At which number of layers does the electron affinity of Ge2CO2 (I-4m2) come to 5.946 eV, within 0.010 eV? Calculations with PBE+D3(BJ) in Quantum ESPRESSO answer this. Only the settings 1, 2, 3 and 5 layers are available for this search.

A first run at 2 layers returns 5.902 eV. Too low so far. Since one run cannot show the direction, the search tries 5 layers next, which gives 5.987 eV. The target lies between the results at 2 layers and 5 layers, so the next run uses 3 layers, which lies between them. It gives 5.943 eV. This meets the target of 5.946 eV within the tolerance, so no further run follows.